### Target in-plane stress of RuS2 (Pa-3): determination of the biaxial strain in the (001) plane

Target: an in-plane stress of 6.63 GPa for RuS2 (Pa-3), within 0.70 GPa, set by biaxial strain in the (001) plane. Runs use r2SCAN in VASP 6.6.1. The choice of setting is restricted to -1.5, -0.75, +0.75 and +1.5 %.

The first run, at +0.75 %, gives 3.37 GPa.

So far the value is too low, and more stretching needs more tensile stress. This points to +1.5 %, which gives 6.51 GPa. The result is within the tolerance, so the search stops here, after two runs.